**A target formation energy and where to find it among crystals that contain zirconium**

The task is to find, among 11 crystals that contain zirconium, one with a formation energy of −1.3228 eV/atom (within 0.1000 eV/atom). Candidates are calculated one by one using r2SCAN+rVV10 in the unnamed code.

We have the mean nearest-neighbour distance for all candidates from earlier calculations. They are listed here.

| candidate | structure | mean nearest-neighbour distance (Å) |
|---|---|---|
| ZrTiSnSe6 | Cm | 2.608 |
| ZrPtSe4 | P2/m | 2.575 |
| ZrMoS4 | P-6m2 | 2.492 |
| ZrSiC2 | Cm | 1.962 |
| Ba4SrZr5O15 | Cmmm | 2.258 |
| ZrTi5 | P-62m | 2.902 |
| Zr2TiGeO8 | I-4 | 1.864 |
| Zr2VWO8 | Cmmm | 1.974 |
| ZrSn2Pb3O9 | Pmm2 | 2.129 |
| ZrSnSe4 | P-3m1 | 2.702 |
| ZrTiGe2O6 | I4mm | 1.945 |

For crystals that contain zirconium, the mean nearest-neighbour distance and the formation energy have mostly risen together in earlier results. So we pick candidates with that in mind. For ZrTiSnSe6, the first candidate, the calculation gives −1.0660 eV/atom. Since the result is too high, we turn to ZrPtSe4, which has a smaller mean nearest-neighbour distance (2.575 Å). It gives −0.9085 eV/atom. ZrPtSe4 went the wrong way, which shows that the mean nearest-neighbour distance alone does not settle it. Since the result is too high, we turn to Ba4SrZr5O15, which has a smaller mean nearest-neighbour distance (2.258 Å). It gives −3.6565 eV/atom. By a linear estimate, the target needs a mean nearest-neighbour distance of about 2.527 Å. Among the remaining crystals, ZrMoS4 is closest at 2.492 Å. Its result is −1.2654 eV/atom. That fits the target of −1.3228 eV/atom. The crystal is found after four runs.